Using LAMMPS 22 Jul 2025 with MEAM, 16 crystals of three elements are screened one at a time for a shear modulus of 71.0 GPa, within 1.0 GPa. Known values of the volume per atom, from earlier calculations, are as follows.

| candidate | structure | volume per atom (Å³) |
|---|---|---|
| Mn2FeNi5 | Pmmm | 11.444 |
| MnFeCo2 | P4/mmm | 11.485 |
| Mn2Fe2Ni | Fmm2 | 11.868 |
| Mn2FeNi9 | Cmmm | 11.278 |
| FeCo2Ni | P3m1 | 11.225 |
| Fe2CoNi2 | I4mm | 11.339 |
| MnFe2Ni9 | P-3m1 | 11.261 |
| Al2CoNi | P2_1 | 12.464 |
| Fe2Co4Ni | C2/m | 11.329 |
| FeCoNi2 | Cmmm | 11.266 |
| MnCo3Ni | R3m | 11.247 |
| MnFeCo2 | Cmm2 | 11.455 |
| Fe3CoNi8 | Pmmm | 11.237 |
| Mn2CoNi | Pmmm | 11.545 |
| MnFe4Ni11 | Cm | 11.329 |
| Fe6Co5Ni | Pmmm | 11.630 |

Within crystals of three elements, the volume per atom and the shear modulus have tended to move in opposite directions: those with a larger volume per atom mostly have a lower shear modulus. This informs the choice. Starting with MnFeCo2 (P4/mmm) gives a shear modulus of 56.6 GPa. That is too low, so a crystal with a smaller volume per atom is next: FeCo2Ni, with a volume per atom of 11.225 Å³. It gives 80.8 GPa. With the result too high, the search moves to MnFeCo2 (Cmm2), whose volume per atom is 11.455 Å³, a larger value. It yields 55.7 GPa. Since the result falls short, Fe3CoNi8 is chosen for its smaller volume per atom of 11.237 Å³. Result: 92.8 GPa. On a linear estimate, the target corresponds to a volume per atom of about 11.365 Å³. Running Fe2CoNi2, the closest remaining candidate at 11.339 Å³, gives 70.3 GPa. The crystal meets the requirement, so no further candidates are checked. Total: five runs.